# Strain along [0001] under uniaxial stress needed to reach a target transverse strain in GaAlP2 (P3m1)

For GaAlP2 (P3m1), the question is which strain along [0001] under uniaxial stress gives a transverse strain of 0.17 %, within 0.03 %. Calculations with PET-OMat-S, run in UPET, are used to answer it. For this question, results exist at -2, -1, +1 and +2 % only.

At +1 %, the starting point, the result is -0.16 %. Because a crystal that is stretched in one direction usually shrinks across it, a result that is too low tells us which side to search on. The next run uses -2 % and gives 0.37 %. From the last two runs, a linear estimate places the target at roughly -0.9 %. The next run is at -1 %, the closest available setting, and yields 0.18 %. This is within the tolerance, so the search ends here.